Task: find the biaxial strain in the (0001) plane at which the band gap of SrPbF4 (R-3m) reaches 4.673 eV, within 0.008 eV. Calculations use PBE in VASP. No settings other than -2, -1, 0, +1 and +2 % can be run.

Starting at 0 %, the result is 4.637 eV.

Too low. With one point the trend is unknown, so +1 % is tried next, giving 4.675 eV.

That meets the target of 4.673 eV within the set tolerance, so no further runs are needed.